### Which of the crystals of space group Cmmm that contain oxygen reaches the target density

We ask which of 11 crystals of space group Cmmm that contain oxygen has a density of 5.37 g/cm³, within 0.10 g/cm³, and calculate the density one candidate at a time with r2SCAN+D3(BJ)-ATM in the unnamed code. Each candidate comes with a known mean atomic mass, listed below.

| candidate | mean atomic mass (u) |
|---|---|
| NbSiO4 | 31 |
| SrCaZr2O6 | 41 |
| SrCaHf2O6 | 58 |
| SnSiO4 | 35 |
| Ta2O5 | 63 |
| Si3GeO8 | 24 |
| ZrSiO4 | 31 |
| ZrHfO4 | 56 |
| SrCaTi2O6 | 32 |
| SiGeO4 | 27 |
| HfSiO4 | 45 |

Earlier work on crystals of space group Cmmm that contain oxygen shows the density mostly rising together with the mean atomic mass, so candidates with a higher mean atomic mass are expected to have a higher density.

The search starts with HfSiO4 and yields 7.42 g/cm³. Too high. The next candidate, Si3GeO8, has a lower mean atomic mass (24 u) and yields 4.86 g/cm³. A linear estimate from the last two results suggests a mean atomic mass of about 28 u. Among those left, SiGeO4 is nearest, at 27 u. Its result is 5.37 g/cm³. With this result the search finds its crystal and stops after three runs.